Here, 12 films with (10-11) faces are candidates, and the task is to find one whose surface energy is 0.9 J/m², within 0.1 J/m². Surface energy is calculated for each in turn with EAM in LAMMPS. From earlier calculations, the mean nearest-neighbour distance is known for every candidate:

| candidate | crystal structure | film | mean nearest-neighbour distance (Å) |
|---|---|---|---|
| Ag2Au(10-11) | CdI2 type | 12.0 Å | 2.8192 |
| AgAu4(10-11) | R-3m | 7.4 Å | 2.7456 |
| Al3Ni2(10-11) | R-3m | 9.5 Å | 2.4361 |
| AlAg(10-11) | R-3m | 10.2 Å | 2.8042 |
| AlAu4(10-11) | R-3m | 7.7 Å | 2.7498 |
| MgAl2(10-11) | P-3m1 | 5.1 Å | 2.8227 |
| Pd2Pt3(10-11) | R-3m | 4.8 Å | 2.5938 |
| Pd4Mo(10-11) | R-3m | 7.1 Å | 2.6554 |
| AlAg4(10-11) | R-3m | 7.5 Å | 2.7862 |
| Co2Ni2Cu(10-11) | R-3m | 4.2 Å | 2.4174 |
| Ag6Au7(10-11) | R-3m | 9.3 Å | 2.7346 |
| Zr(10-11) | hcp | 12.1 Å | 3.1560 |

For films with (10-11) faces, earlier results indicate that the surface energy is mostly lower where the mean nearest-neighbour distance is larger, which informs the choice of candidate. The search begins with AlAu4(10-11), which gives 1.1 J/m². Since the result is too high, MgAl2(10-11) is chosen for its larger mean nearest-neighbour distance (2.8227 Å). It gives 0.7 J/m². From a linear estimate through the last two results, the target lies near a mean nearest-neighbour distance of 2.7862 Å. The closest remaining candidate is AlAg4(10-11), at 2.7862 Å, giving 1.1 J/m². Too high. Next comes Ag2Au(10-11), whose mean nearest-neighbour distance is larger at 2.8192 Å, and it gives 0.9 J/m². This is within the tolerance of the target, so this crystal is the one sought.